## Looking for a target Fermi velocity among crystals that contain phosphorus

Here's the question. We have 8 crystals that contain phosphorus. Which one has a Fermi velocity of 6.379 ×10⁵ m/s, within 0.100 ×10⁵ m/s? We calculate the Fermi velocity with optB88-vdW in VASP 6.6.1, one candidate at a time. The table below shows the volume per atom for each candidate. We have these from earlier calculations.

<table>
<tr><th>candidate</th><th>structure</th><th>volume per atom (Å³)</th></tr>
<tr><td>AlAsPN</td><td>Pmm2</td><td>16.1</td></tr>
<tr><td>Hg2PCl</td><td>P3m1</td><td>29.3</td></tr>
<tr><td>TaP</td><td>WC type</td><td>16.1</td></tr>
<tr><td>ScGaP2</td><td>R-3m</td><td>18.3</td></tr>
<tr><td>AlBPN</td><td>Pmm2</td><td>11.3</td></tr>
<tr><td>NbP</td><td>WC type</td><td>16.2</td></tr>
<tr><td>Hf2PC</td><td>R-3m</td><td>15.2</td></tr>
<tr><td>MoP</td><td>WC type</td><td>14.7</td></tr>
</table>

For crystals that contain phosphorus, a larger volume per atom mostly goes with a lower Fermi velocity. That is what earlier results show. So it guides our choice.

1. Let's begin with ScGaP2. We get 4.656 ×10⁵ m/s.
2. Below target. Next is MoP, whose volume per atom is smaller, at 14.7 Å³. We get 5.876 ×10⁵ m/s.
3. The straight line through the last two results hits the target near 13.2 Å³ in volume per atom. Of the crystals left, AlBPN is nearest, with 11.3 Å³. It comes out at 7.913 ×10⁵ m/s.

Here is where the search stands after three runs. Going by the results and the rule that guided us, the crystal we want should have a volume per atom between 11.3 Å³ and 14.7 Å³. No candidate left to try sits in that window. The closest result was for MoP, with 5.876 ×10⁵ m/s.